**Finding the strain along [010] under uniaxial stress that gives Cd8Te5Se3 (Pm) a target density**

Runs with bond-order in LAMMPS 22 Jul 2025 are used to find the strain along [010] under uniaxial stress at which the density of Cd8Te5Se3 (Pm) equals 5.879 g/cm³ within 0.004 g/cm³. Calculations are available only at the following settings: -3.6, -2.4, -1.2 and 0 %.

The first run, at 0 %, gives 5.851 g/cm³.

So far the result is too low. It is known that stretching a crystal usually lowers its density. The search therefore continues with −2.4 % and obtains 5.905 g/cm³.

From the last two runs, a linear estimate gives about −1.2 %. The closest available setting, −1.2 %, yields 5.877 g/cm³.

With this value inside the tolerance, no further runs are needed.